This entry determines the biaxial strain in the (100) plane at which the mean nearest-neighbour distance of As2Se3 (C2/m) reaches 2.5276 Å, within 0.0008 Å, using MACE-MPA-0+D3(BJ) calculations in MACE. Of all possible settings, only 0, +1.5, +3 and +4.5 % are covered by calculations.

Starting at 0 % yields 2.5390 Å. Too high a value at the very first setting, which lies at one end of the range, leaves settings on one side only. Of these, +1.5 % is tried next and gives 2.5352 Å.

On a straight line through the previous two results the target falls at about +4.5 %. Running at +4.5 %, the nearest setting, gives 2.5252 Å. The runs at +1.5 % and +4.5 % enclose the target. The next one, at +3 %, returns 2.5291 Å. Settings +3 % and +4.5 % sit next to each other, and their results enclose 2.5276 Å without either falling within the tolerance. Closest is +3 %, giving 2.5291 Å. A linear estimate puts the target at about +3.6 %.